This section looks for a crystal among 13 crystals of two elements whose density is 5.53 g/cm³, give or take 0.40 g/cm³. Candidates are calculated one by one with LDA in GPAW.

Each candidate's mean atomic mass is known in advance, as the following table shows.

```
candidate     structure  mean atomic mass (u)
LuZn          CsCl type                120.17
NiMo2             P-3m1                 83.53
CdAu               Pmma                154.69
Sb2Te3             R-3m                125.26
TiS2             P6_3mc                 37.33
Ge2Sn      antifluorite                 87.99
NiS              P4/nmm                 45.38
LiO         zinc blende                 11.47
K2Te           P6_3/mmc                 68.60
Ni3Pt        Cu3Au type                 92.79
GeC                R-3m                 42.32
SiSn          rock salt                 73.40
LaCd          CsCl type                125.66
```

The choice is guided by earlier results for crystals of two elements: those whose mean atomic mass is higher mostly have a density that is higher. Starting with LuZn, the calculation gives 10.35 g/cm³. That is too high, so we turn to a crystal with a lower mean atomic mass: K2Te, whose mean atomic mass is 68.60 u. It gives 3.39 g/cm³. A linear estimate through the two most recent results gives a mean atomic mass of about 84.46 u. Of the candidates still available, NiMo2 lies nearest at 83.53 u, and its result is 10.25 g/cm³. From a linear estimate based on the last two results, the target lies at a mean atomic mass of about 73.26 u. Among those left, SiSn is nearest (73.40 u) and gives 5.74 g/cm³. That makes it the crystal the search was after, and it ends after four runs.